The task is to find the biaxial strain in the (001) plane giving Si2GeO6 (C2) a volume per atom of 13.064 Å³, to within 0.040 Å³. Runs are done with PBEsol in GPAW. Runs are possible only at 0, +1.2, +2.4 and +3.6 %.

The first result, at +1.2 %, is 13.325 Å³.

So far the result is too high, and stretching a crystal usually gives it more volume. The search therefore moves to 0 %, giving 13.068 Å³.

That lies within tolerance of the target of 13.064 Å³. The search ends after two runs.